Among 15 crystals that contain calcium, I searched for a formation energy of -2.712 eV/atom within 0.100 eV/atom, running MACE-MPA-0 in MACE for one candidate at a time.

Each candidate already has a calculated volume per atom from earlier work. These are the values:

\begin{tabular}{lrr}
\hline
candidate & structure & volume per atom (Å³) \\
\hline
Ca2MgAs2H4O10 & P-1 & 10.98 \\
CaZn3Te4 & Amm2 & 35.01 \\
Ba3CaRu2O9 & P-3m1 & 14.54 \\
Ba2SrCaZr4O12 & I4/mmm & 15.00 \\
BaCaTiNbO6 & Pmmm & 13.12 \\
CaZn10Cd & P6/mmm & 17.40 \\
CaTiSO2 & P4/mmm & 14.83 \\
Ca4BiAs & I4mm & 30.75 \\
CaGa2As2 & R-3m & 23.30 \\
CaRu2SnO6 & R32 & 11.91 \\
Ca5CdO6 & Cm & 16.62 \\
CaMg9FeCo & P-6m2 & 21.50 \\
CsCa4AsO3 & P-6m2 & 26.19 \\
CaSiO3 & cubic perovskite & 9.35 \\
CaAlCd & P-62m & 24.21 \\
\hline
\end{tabular}

For crystals that contain calcium, previous results show a trend: larger volume per atom, mostly higher formation energy. The choice of candidates follows it. Starting with BaCaTiNbO6, the formation energy comes out as -3.038 eV/atom. That is below target. Next is Ba2SrCaZr4O12, with a larger volume per atom of 15.00 Å³. Result: -3.334 eV/atom. For Ba2SrCaZr4O12 the value moved away from the target. The tendency with volume per atom does not hold here. Since the value is too low, a larger volume per atom is needed. CaZn10Cd, with 17.40 Å³, gives -0.065 eV/atom. Too high. Moving to a smaller volume per atom, I ran Ca5CdO6 (volume per atom 16.62 Å³) and got -2.722 eV/atom. This crystal meets the target within the tolerance. Total: four runs.